Dependence of the density of LuScTa2O8 (P2) on strain along [001] under uniaxial stress

This section finds the strain along [001] under uniaxial stress giving LuScTa2O8 (P2) a density of 8.29 g/cm³, within 0.01 g/cm³, using PBEsol calculations in VASP. Runs exist for -3, -2, -1 and 0 % only. Other settings are not covered.

The search starts at -2 %, which gives 8.32 g/cm³. Value so far: too high. Physically, stretching a crystal usually lowers its density. The search therefore moves to 0 %, with the result 8.26 g/cm³. A straight line through the last two runs reaches the target at about -1.0 %. The nearest available setting is -1 %, which gives 8.29 g/cm³. With 8.29 g/cm³ at -1 %, the target of 8.29 g/cm³ is met after three runs.